**TaW2 (Fmmm): density controlled by biaxial strain in the (001) plane**

At what biaxial strain in the (001) plane does TaW2 (Fmmm) have a density of 18.523 g/cm³, within 0.040 g/cm³? Calculations with MACE-MPA-0 in MACE answer this. Calculations are available only at the following settings: -2.4, -1.2, 0, +1.2 and +2.4 %.

At 0 %, the starting point, the result is 18.112 g/cm³. Given that stretching a crystal usually lowers its density, and that the present result is too low, the search continues with −1.2 %. The value there is 18.312 g/cm³. The last two runs, joined by a straight line, point to roughly −2.5 %. −2.4 % is the closest setting available and yields 18.509 g/cm³. That result meets the target of 18.523 g/cm³ within the tolerance, so no further runs are needed.